Among 17 point defects in crystals that contain molybdenum, we look for one with a change in volume per atom of −0.864 %, to within 0.100 %. Each candidate is calculated in turn with rev-vdW-DF2, using VASP 6.6.1.

For each candidate the distance to the site's neighbours is known from earlier calculations, and the values are as follows.

| candidate | crystal structure | defect | mean distance to neighbours (Å) |
|---|---|---|---|
| NbMoSe4 | P-6m2 | S-doped, cell of 24 atoms | 2.45 |
| WMoTe2S2 | P-6m2 | Cl-doped, cell of 24 atoms | 2.55 |
| MoTeS | P3m1 | 8.33% V | 2.52 |
| TaMoSe3S | P3m1 | Br-doped, cell of 24 atoms | 2.63 |
| WMoTe2SeS | Cm | Ta-doped, cell of 24 atoms | 2.66 |
| NbMo3Te3Se5 | P3m1 | 20% As | 2.55 |
| NbWMo2S8 | Pmm2 | Sb-doped, cell of 24 atoms | 2.59 |
| TiMoS4 | R3m | P-doped, cell of 24 atoms | 2.42 |
| Mo2Se3S | P3m1 | As-doped, cell of 24 atoms | 2.56 |
| WMo3Te8 | P-6m2 | V-doped, cell of 36 atoms | 2.69 |
| Nb2WMoSe8 | Pmm2 | Br-doped, cell of 24 atoms | 2.68 |
| W2Mo2Te7Se | P3m1 | In-doped, cell of 36 atoms | 2.96 |
| WMo3Se7S | P3m1 | Ta-doped, cell of 36 atoms | 2.52 |
| WMoTe2Se2 | P3m1 | 12.5% P | 2.42 |
| Mo4Se7S | Pm | Sb-doped, cell of 24 atoms | 2.78 |
| W2Mo2Te5Se3 | P3m1 | Sb-doped, cell of 36 atoms | 2.79 |
| VMo3SeS7 | P3m1 | 16.7% Cr | 2.32 |

Earlier results for point defects in crystals that contain molybdenum show that those with a larger distance to the site's neighbours mostly have a larger change in volume per atom, and this guides the choice. The search begins with NbMo3Te3Se5 with 20% As, whose change in volume per atom turns out to be −1.064 %. We are below the target, so we move to a larger distance to the site's neighbours and take As-doped Mo2Se3S (2.56 Å). The result is −0.910 %. This crystal satisfies the requirement, and we can stop after two runs.